The volume per atom of WMo2N3 (P-3m1) should come to 9.90 Å³, within 0.01 Å³. I search over the strain along [0001] under uniaxial stress, with PBEsol in VASP 6.6.1. I can only run the calculation at -1, 0, +1 and +2 %.

I begin with -1 % and get 9.82 Å³. I need to correct a value that is too low. Given that stretching a crystal usually gives it more volume, the setting to try is +1 %. It yields 9.90 Å³. That meets the target of 9.90 Å³, and I end the search.